Search for the biaxial strain in the (110) plane that gives Si3Sn (P-4m2) a target mean nearest-neighbour distance

At which biaxial strain in the (110) plane does Si3Sn (P-4m2) have a mean nearest-neighbour distance of 2.4507 Å? A deviation of up to 0.0020 Å is accepted. The search uses PBE calculations run in GPAW. No runs can be made at settings other than -1, 0, +1 and +2 %.

The first setting is −1 %. It yields 2.4455 Å. The current value is too low. It is known that stretching a crystal usually moves its atoms apart. The next setting is chosen on that basis. The run uses +1 %. It gives 2.4650 Å. A straight line through the last two runs reaches the target at about −0.5 %. The nearest available setting is 0 %. It gives 2.4552 Å. The search ends without a match. The target, 2.4507 Å, falls between the results for −1 % and 0 %. These two settings are adjacent. Neither lies within the tolerance. The best result is 2.4552 Å, obtained with 0 %. Interpolating linearly gives about −0.5 %.